For Al2O3 (R-3c), the biaxial strain in the (0001) plane is varied until the volume per atom comes within 0.020 Å³ of 8.636 Å³, with each setting calculated in GPAW 26.7.0 at the PBE level. Runs are restricted to the settings -1.6, -0.8, 0, +0.8 and +1.6 %.

Starting at -0.8 %, the first result is 8.730 Å³. So far the result is too high. It is known that stretching a crystal usually gives it more volume. The search is therefore moved to -1.6 %, and 8.625 Å³ is obtained. With this result inside the tolerance, the search is complete after two runs.